## Setting the volume per atom of Si5GeN8 (Pm) with the biaxial strain in the (001) plane: a worked example

In this example we search for a value of the biaxial strain in the (001) plane. At that value, the volume per atom of Si5GeN8 (Pm) should be 11.77 Å³, give or take 0.02 Å³. We use GFN1-xTB in tblite 0.8.0 for every run. Keep in mind that only a few settings are available. They are -1.5, -0.75, 0, +0.75 and +1.5 %.

First we try +0.75 %. We obtain 11.66 Å³.
The current value is too low. Here the physics helps, since stretching a crystal usually gives it more volume. The next setting is therefore +1.5 %. It gives 11.76 Å³.
We have hit the target within the tolerance. The search is over.